This section follows a search through 16 crystals that contain lanthanum for an elastic constant C13 of 41.0 GPa, with a tolerance of 3.0 GPa, where each candidate was calculated in turn with PBEsol in VASP. Earlier calculations give the volume per atom of every candidate, and these values are collected in the following table.

```
candidate          volume per atom (Å³)
La2O3 (P-4m2)                     18.13
LaAl3Pd2 (P6/mmm)                 18.21
LiLaSi (P6_3/mmc)                 22.39
LaTlSe2 (R-3m)                    30.79
LaCuO2 (P6_3/mmc)                 17.69
LaGa3Rh (I4mm)                    19.29
LaGa2 (P6/mmm)                    23.08
LaIrSi3 (I4mm)                    17.78
LaMg2TaO6 (R-3)                   12.77
BaLaAlO4 (I4mm)                   13.32
LaScO3 (P-6m2)                    18.29
LiLa2Rh2 (P4/mbm)                 22.12
LaP (NiAs type)                   27.48
La2MoO6 (P-31m)                   14.41
LaI3 (P6_3/m)                     37.98
LaAlO3 (R-3c)                     10.79
```

Since earlier results for crystals that contain lanthanum mostly pair a larger volume per atom with a lower elastic constant C13, candidates were chosen with this in mind.

1. For LaScO3, the first candidate, the calculated elastic constant C13 is 51.9 GPa.
2. To bring the value down, the search moves to a larger volume per atom and takes LiLa2Rh2 (22.12 Å³), which gives 63.5 GPa.
3. That LiLa2Rh2 moves the result away from the target shows that the volume per atom is not the only factor at work, and the search carries on. Being too high, the result leads to LaP, a candidate with a larger volume per atom of 27.48 Å³. Its calculation gives 39.1 GPa.

This is the crystal that was sought, and the search ends here.